# Finding the strain along [11-20] under uniaxial stress that gives MgTe (wurtzite) a target volume per atom

This workflow looks for the strain along [11-20] under uniaxial stress that brings the volume per atom of MgTe (wurtzite) to 33.684 Å³, with a tolerance of 0.020 Å³. The calculations use r2SCAN in the unnamed code. The set of settings for which runs can be carried out is fixed to -3, -2, -1 and 0 %.

The starting point is 0 %, and the result there is 33.812 Å³.
The current result is too high. Since stretching a crystal usually gives it more volume, the next setting is chosen on the side that corrects this, which is −2 %. It gives 33.566 Å³.
A straight line through the last two runs reaches the target at about −1.0 %. The nearest available setting is −1 %, which gives 33.695 Å³.
That is close enough to the target of 33.684 Å³, and the search stops after three runs.